The aim of this search is to find which of 10 crystals of four elements has an effective hole mass of 1.441 mₑ, within 0.070 mₑ. The effective hole mass is calculated with PBEsol in CP2K 2026.2 for one candidate at a time. Structural relaxation had been carried out with r2SCAN before the properties were calculated. The following table collects the band gap of every candidate, taken from earlier calculations.

```
candidate	structure	band gap (eV)
Ca2ZrHfO6	R3m	3.6
Hf2SiGeO8	Imm2	2.5
LiRePb2O6	Fm-3m	1.2
Mg2SiGeO6	Cc	3.6
LuYAl2O6	P-3m1	3.5
Cd2PbTe2Se	Cm	1.0
Ca2ScNbO6	P4/mmm	1.4
ZrHf2GeO8	Cmmm	2.3
LuYTa2O8	P2	4.0
ZrHfGe2O8	Cm	3.5
```

Earlier results for crystals of four elements indicate that a larger band gap mostly goes together with a larger effective hole mass. The choice of candidates was based on this.

The first calculation is made for LuYAl2O6 and gives 1.222 mₑ.

With the result too low, Ca2ZrHfO6 is chosen next for its larger band gap of 3.6 eV. It gives 1.434 mₑ.

This crystal therefore meets the target of 1.441 mₑ, and no further candidates need to be examined.